Finding the biaxial strain in its plane at which Bi2Sb4Te9 (single layer) reaches a target band gap

We want to know at which biaxial strain in its plane the band gap of Bi2Sb4Te9 (single layer) comes to 0.886 eV, allowing 0.020 eV either way. HSE06@PBE calculations in GPAW 26.7.0 will tell us. The structures used here come from an earlier relaxation with PBE. In this exercise, calculations are limited to -2, -1, 0, +1 and +2 %.

At 0 %, the first calculation gives 1.099 eV.
That is too high. One run does not show which way to go, so the second run is at +1 %. It gives 0.986 eV.
From a straight line through the last two points, the target should lie near +1.9 %. The closest setting we can use is +2 %, and there the result is 0.888 eV.
That meets the target of 0.886 eV within the tolerance, and the search ends.